Target: a band gap of 1.880 eV for ScZnInO4 (R3m), within 0.006 eV. I vary the biaxial strain in the (0001) plane and calculate with WC, using SIESTA 5.4.2. Runs are possible at -2, -1, 0, +1 and +2 % only.

The first run, at 0 %, gives 1.828 eV.
Too low. One run does not show which way to go, so I try +2 %. It gives 1.686 eV.
Drawing a straight line through the last two results, I expect the target at about -0.7 %. At -1 %, the nearest setting, the result is 1.861 eV.
Closer, not there yet. I continue to -2 % and get 1.876 eV.
This is close enough to 1.880 eV. The search ends after four runs.